We searched 12 crystals that contain nitrogen for a crystal whose minimum direct gap equals 5.1 eV to within 0.2 eV, calculating one candidate at a time with PBE0 in VASP. The geometries used here were taken from earlier relaxations with PBE. Known values of the mean atomic mass for all candidates were as follows.

| candidate | structure | mean atomic mass (u) |
|---|---|---|
| ZnSiN2 | R3m | 30 |
| ScAl5N6 | R32 | 22 |
| YAlB2N4 | Pm | 24 |
| Al5InN6 | R32 | 28 |
| Na4NCl | P-6m2 | 24 |
| YScN2 | P4/mmm | 40 |
| ScAl2BN4 | Pm | 21 |
| Ge3N4 | Fd-3m | 39 |
| Na4IN | P-6m2 | 39 |
| YScAl2N4 | Pmm2 | 30 |
| CaMgZnN2 | P2/c | 32 |
| Sc2Al3BN6 | P3m1 | 22 |

Earlier results for crystals that contain nitrogen showed that those with a higher mean atomic mass mostly had a smaller minimum direct gap. This guided the choice of candidates.

Starting with Na4NCl, we obtained 0.7 eV. The next candidate, ScAl5N6, was chosen for its lower mean atomic mass of 22 u, because the previous value was too low. It gave 4.7 eV. The result was too low, so a crystal with a lower mean atomic mass was chosen next: ScAl2BN4, with a mean atomic mass of 21 u. It gave 5.1 eV. This matched the target of 5.1 eV within the tolerance, so this crystal was the one being looked for.